How the lattice parameter c of Ga3AlN4 (Pmc2_1) depends on share of Ga replaced by In: status of the search

This part concerns Ga3AlN4 (Pmc2_1). Using LDA calculations in SIESTA 5.4.2, I search for the share of Ga replaced by In at which its lattice parameter c is 5.3165 Å, give or take 0.0200 Å. My runs are restricted to 0, 50, 83.3 and 100 %.

I started at 100 %, which gives 5.5144 Å. Since the first value, taken at one end of the available settings, was too high, the remaining candidates all lie on a single side. Next comes 50 %, and it gives 5.3290 Å. This result lies within the tolerance, and I ended the search at this point.